Screening of crystals that contain sulfur for a chosen value of the minimum direct gap

This search targets a minimum direct gap of 1.7 eV (within 0.1 eV) among 14 crystals that contain sulfur. I calculate candidates one by one with PW91 in GPAW. Before these calculations, I relaxed the crystal structures with a different method, PBE. The mean atomic mass is already known for every candidate and is listed below.

| candidate | structure | mean atomic mass (u) |
|---|---|---|
| ZnCd3S4 | Cm | 66.4 |
| Al6Cd4SO12 | I-43m | 36.3 |
| ZnCd3Se3S | Pm | 83.9 |
| Zn3SeS2 | P3m1 | 56.5 |
| Zn3SO2 | Cmc2_1 | 43.4 |
| Sb4Te3S3 | C2/m | 96.6 |
| Ge3SnSe2S2 | Imm2 | 69.8 |
| Cu2S | Pn-3m | 53.1 |
| LaLuSO2 | P3m1 | 75.6 |
| ZnCd2SeS2 | Imm2 | 72.2 |
| Ag2S | Pn-3m | 82.6 |
| Mg3SeS2 | P3m1 | 36.0 |
| CaAl2S4 | spinel | 31.8 |
| GePbTeS | Pmmn | 109.9 |

Among crystals that contain sulfur, a higher mean atomic mass has mostly gone with a smaller minimum direct gap in earlier results, and I rely on this to choose among the candidates.

1. I start with ZnCd3S4, whose minimum direct gap comes out as 1.2 eV.
2. Since the value is too low, the next candidate should have a lower mean atomic mass. I take Cu2S (53.1 u), which yields 1.6 eV.

This crystal is the one sought, as its value is close enough to 1.7 eV to meet the tolerance.